### Tuning the in-plane stress of K2TaCl6 (Fm-3m) by biaxial strain in the (110) plane

At which biaxial strain in the (110) plane does the in-plane stress of K2TaCl6 (Fm-3m) reach 0.34 GPa, within 0.03 GPa? I answer this question with calculations using r2SCAN in VASP. The available data are limited to the settings -1, -0.5, +0.5 and +1 %.

At +0.5 %, the starting point, the result is 0.17 GPa. The search has so far produced a value that is too low. As more stretching needs more tensile stress, the setting to try next is +1 %. Its result is 0.33 GPa. This lies within the tolerance of the target, so I end the search here, after two runs.